We want to know at what biaxial strain in the (110) plane the mean nearest-neighbour distance of SnO2 (rutile) comes to 2.0865 Å, give or take 0.0030 Å. To find out, we run LAK in VASP. Runs can only be done at the following settings: -2.4, -1.2, 0, +1.2 and +2.4 %.

At 0 %, our first calculation gives 2.0687 Å.

It helps to remember that stretching a crystal usually moves its atoms apart. Our value is too low, so +2.4 % is the next setting on the right side, and it gives 2.0845 Å.

That falls within the tolerance, so the search is finished.